I search for the pressure at which the density of HfMoN2 (P-6m2) comes to 11.784 g/cm³, accepting a deviation of 0.020 g/cm³. Each run is a PBEsol calculation in VASP 6.6.1. Runs are only possible at 0, 4, 8 and 12 GPa.

I start at 0 GPa, which gives 11.644 g/cm³. With the value too low, I use the fact that pressure raises the density and pick 8 GPa next. This gives 11.940 g/cm³. A straight line through the last two runs reaches the target at about 3.8 GPa. The nearest available setting is 4 GPa, which gives 11.795 g/cm³. The result lies within the tolerance, and I end the search.